Among 11 crystals of space group R3m that contain nitrogen, we seek one whose density equals 7.5 g/cm³ within 0.3 g/cm³. The density is computed with r2SCAN+SOC in the unnamed plane-wave code, for a single candidate per run.

The following table gives the known mean atomic mass of the candidates.

```
candidate	mean atomic mass (u)
TaMoCN	75.7
ZnAlSeN	46.3
ZrHfCN	73.9
ZrTaCN	74.5
ZrNbCN	52.5
TaNbCN	75.0
ScBN2	20.9
In2PN	68.7
AlBN2	16.5
HfTaCN	96.4
AgCSN	41.5
```

Previous results for crystals of space group R3m that contain nitrogen suggest a rule we can use here: a higher mean atomic mass mostly comes with a higher density. We pick candidates accordingly. Run 1: HfTaCN, which gives 14.0 g/cm³. Too high. The next candidate should have a lower mean atomic mass, so we take ZrNbCN, whose mean atomic mass is 52.5 u. Result: 7.4 g/cm³. This value matches the target of 7.5 g/cm³, so the crystal is the one sought, and we stop here.